**Volume per atom across crystals that contain tantalum**

This entry looks for a volume per atom of 12.6 Å³, to within 0.2 Å³, among 11 crystals that contain tantalum, calculating one candidate at a time with PBE in CP2K 2026.2. The mean atomic mass of each candidate is already known and is listed below.

| candidate | mean atomic mass (u) |
|---|---|
| ZrTaGe2 (P4/mmm) | 104.36 |
| TaAgW3 (Cm) | 168.07 |
| ScTaSn2O6 (Pmm2) | 55.93 |
| TaO2F (P4/mmm) | 57.99 |
| TiTaN2 (P3m1) | 64.21 |
| YTaO4 (P2/c) | 55.64 |
| Ba2TiTaO6 (P4/mmm) | 59.95 |
| HfTa2C3 (C2/m) | 96.07 |
| TaNbAl2O8 (Immm) | 37.98 |
| Ta2Nb4C3N3 (Pm) | 67.63 |
| TaNbW2 (P4/mmm) | 160.38 |

Guiding the choice: in earlier results for crystals that contain tantalum, those with a higher mean atomic mass mostly had a larger volume per atom. TaAgW3 is calculated first and gives 16.7 Å³. The result lies above the target, so the search moves to a lower mean atomic mass. ZrTaGe2, at 104.36 u, gives 19.3 Å³. The result for ZrTaGe2 moved away from the target, against the rule of thumb, so mean atomic mass is not all that counts. The search goes on. With the value too high, YTaO4 comes next for its lower mean atomic mass of 55.64 u, and it gives 12.5 Å³. That matches the target within tolerance, and the search ends with this crystal.